**Which of the crystals of space group P-43m has the wanted net spin moment per atom**

Here the question is which of 10 crystals of space group P-43m gives a net spin moment per atom of 0.7 μB. A deviation of 0.1 μB is allowed. The net spin moment per atom is calculated candidate by candidate, using PBE in VASP 6.6.1. Each candidate's mean nearest-neighbour distance comes from an earlier calculation. The table gathers these values.

| candidate | mean nearest-neighbour distance (Å) |
|---|---|
| V4Ni4Si3Sn | 2.38 |
| InCoF4 | 1.97 |
| VCo4Mo3Si4 | 2.38 |
| V3MnFe4Co4Si4 | 2.43 |
| Fe4C | 1.79 |
| CdNiAg3Se4 | 2.57 |
| Co4Cu7Si | 2.35 |
| MnInF4 | 2.00 |
| VMn3Fe4Co4Si4 | 2.41 |
| CdNiAu3Se4 | 2.56 |

Earlier results for crystals of space group P-43m show a trend. Those with a larger mean nearest-neighbour distance mostly have a smaller net spin moment per atom. This guides the choice. First comes CdNiAg3Se4. Its result is 0.1 μB. The value falls short. So the search moves to a smaller mean nearest-neighbour distance. Next is Co4Cu7Si, with 2.35 Å. It yields 0.4 μB. The result is below the target. A crystal with a smaller mean nearest-neighbour distance is needed. MnInF4 has a mean nearest-neighbour distance of 2.00 Å, and it gives 0.7 μB. That is close enough to 0.7 μB. So this crystal is the answer. It took three runs.